Searching crystals of four elements for a wanted minimum direct gap

We look for a minimum direct gap of 1.3 eV, within 0.1 eV, among 10 crystals of four elements, calculating one candidate at a time with r2SCAN in the unnamed code. The table below lists the mean nearest-neighbour distance of every candidate, taken from earlier calculations.

| candidate | mean nearest-neighbour distance (Å) |
|---|---|
| NbCu3Se3S (R3m) | 2.366 |
| Li4HfCO6 (C2) | 1.689 |
| Sc3AlGaN5 (Imm2) | 2.131 |
| ZrSi2Ge3N8 (Pm) | 1.791 |
| Zn4CdTeSe4 (Imm2) | 2.503 |
| YAl3In2N6 (P3m1) | 2.172 |
| AlGaCu2O4 (R-3m) | 1.878 |
| AlGaHgSe4 (I-4) | 2.445 |
| MgPb2TeO6 (Fm-3m) | 2.117 |
| LiTi2BiO6 (P4/mmm) | 2.072 |

We can use a trend from earlier results: in crystals of four elements, a larger mean nearest-neighbour distance usually comes with a smaller minimum direct gap.

1. We start with ZrSi2Ge3N8. Its minimum direct gap comes out as 2.8 eV.
2. To come down, we choose Sc3AlGaN5, whose mean nearest-neighbour distance is larger, at 2.131 Å. Its result is 1.5 eV.
3. The last two results give a linear estimate of about 2.183 Å for the mean nearest-neighbour distance. Of the remaining crystals, YAl3In2N6, at 2.172 Å, is nearest, and it gives 2.1 eV.
4. The result for YAl3In2N6 moved away from the target, against the rule of thumb, so mean nearest-neighbour distance is not all that counts. We continue the search. To come down, we choose NbCu3Se3S, whose mean nearest-neighbour distance is larger, at 2.366 Å. Its result is 2.0 eV.
5. That is too high, so the next crystal should have a larger mean nearest-neighbour distance: Zn4CdTeSe4, with 2.503 Å. It gives 1.2 eV.

So this is the crystal we wanted, found after five runs.